Finding the right pressure for a chosen volume per atom in VFeNiSi (I-4m2)

The task is to find the pressure at which VFeNiSi (I-4m2) has a volume per atom of 10.77 Å³, within 0.03 Å³, using PET-OMat-S calculations in UPET 0.3.1. Here the choice is restricted: a run can be set up at 0, 4, 8, 12 and 16 GPa, but nowhere else.

The search opens at 0 GPa, with a result of 11.45 Å³. It is well established that pressure lowers the volume per atom. Given that the current value is too high, 8 GPa is the natural next choice, and it yields 11.04 Å³. Going by a straight line through the last two runs, the target should be near 13.3 GPa. The nearest setting, 12 GPa, produces 10.86 Å³. Closer, but not close enough. Pushing on to 16 GPa gives 10.70 Å³. No available setting hits the target. Between the neighbouring settings 12 GPa and 16 GPa, the results bracket 10.77 Å³ without either being close enough. Of the pair, 16 GPa comes nearest, at 10.70 Å³. Drawing a straight line between the two results suggests the target would be met at about 14.2 GPa.